### A screen of crystals of space group Aea2 by lattice parameter a

Using PBEsol in VASP, we calculate the lattice parameter a of 13 crystals of space group Aea2 one by one until one reaches 7.247 Å, within 0.070 Å. The table below lists each candidate with its mean atomic mass, which is known in advance.

| candidate | mean atomic mass (u) |
|---|---|
| WSb2O6 | 58.15 |
| In2Ag2Au | 128.47 |
| WBi2O6 | 77.53 |
| Ag2AuSn2 | 130.03 |
| LaYTe2O2 | 85.84 |
| AuSn2Sb2 | 135.58 |
| Sn2CN4 | 43.64 |
| Ge2CN4 | 30.47 |
| WSb2Se6 | 100.13 |
| Si2CN4 | 17.74 |
| WSb2S6 | 68.86 |
| Ag2AuSb2 | 131.25 |
| In2AuSn2 | 132.81 |

Earlier data on crystals of space group Aea2 show a tendency that helps here. Those with a higher mean atomic mass mostly also have a larger lattice parameter a, and the next candidate is chosen accordingly.

First calculated is Ge2CN4, and the result is 5.682 Å. Since the result lies below the target, we turn to a crystal with a higher mean atomic mass. This is In2Ag2Au, at 128.47 u, and it gives 7.453 Å. The value is too high. A lower mean atomic mass should help, so WSb2Se6 (100.13 u) is next. Its result is 7.257 Å. This crystal meets the target of 7.247 Å, and the search stops after three runs.